## Finding the biaxial strain in the (111) plane that gives Mn2FeCo (F-43m) a chosen volume per atom

Using MEAM in LAMMPS, we search for the biaxial strain in the (111) plane that gives Mn2FeCo (F-43m) a volume per atom of 11.59 Å³, within 0.03 Å³. At settings other than -2, -1, 0, +1 and +2 %, no runs could be done.

A first run at +1 % results in 11.90 Å³. Up to this point the value was too high. It is known that stretching a crystal usually gives it more volume, so the search moved to -1 % and obtained 11.58 Å³.

This meets the target within the tolerance, which ended the search. Exactly 11.59 Å³ would lie at about -0.94 %, based on interpolation between the runs.